Target: a mean nearest-neighbour distance of 2.79 Å for KLiSe (P4/nmm), within 0.01 Å. Calculations with PET-OMat-S+D3(BJ) in UPET search over pressure. The search is limited to runs at 0, 1.5, 3 and 4.5 GPa.

Starting at 0 GPa gives 2.83 Å.

It is known that pressure usually brings the atoms closer together. With the current value too high, the next setting is 1.5 GPa, giving 2.79 Å.

The result lies within tolerance, and the search is complete after two runs.